### On the shear strain between [001] and [010] required for a given band gap of Al2Ga3Sb3As2 (Imm2)

At which shear strain between [001] and [010] does the band gap of Al2Ga3Sb3As2 (Imm2) come to 0.286 eV, within 0.004 eV? Calculations with PBEsol, carried out in GPAW, are used to answer this. The settings for which runs can be made are limited to 0, +1.8, +3.6 and +5.4 %. Values between or beyond these cannot be calculated.

Starting at 0 %, the calculation gives 0.306 eV.

The first run, at the extreme setting, gave a value that was too high, which leaves only one direction open. The run at +3.6 % comes next and yields 0.287 eV.

This result is acceptable within the tolerance, which ends the search.